**Candidate selection for a required effective hole mass among crystals of four elements**

Which of 13 crystals of four elements has an effective hole mass of 1.068 mₑ, within 0.050 mₑ? Candidates are calculated one by one, using MS2 in VASP.

Earlier calculations give the following values of minimum direct gap for the candidates.

```
candidate  structure  minimum direct gap (eV)
YSc3AlN5          Cm                     1.55
Sr2TiPbO6       Amm2                     1.82
Y2Tl2S3O          Pm                     2.01
YAlInN3         C2/m                     1.97
InGaZnO4         R3m                     1.33
Cd4TeSeS2         Cm                     0.78
K2Y2S3O           Pm                     2.72
Sc2AlGaO6         R3                     4.91
AlGaAsP          R3m                     1.70
Mg4HfTiS8     P222_1                     1.42
Li2TaSbO6       P4/m                     3.07
YScAlN3         C2/m                     0.77
SrCaZr2O6      I-42m                     4.11
```

In crystals of four elements, earlier calculations show the effective hole mass tending to be larger when the minimum direct gap is larger. Candidates are chosen with this in mind. Y2Tl2S3O was calculated first and gives 0.449 mₑ. This is below the target, so a crystal with a larger minimum direct gap was chosen next: SrCaZr2O6, whose minimum direct gap is 4.11 eV. It gives 1.085 mₑ. The result lies within tolerance of the target of 1.068 mₑ, so the search closes with this crystal.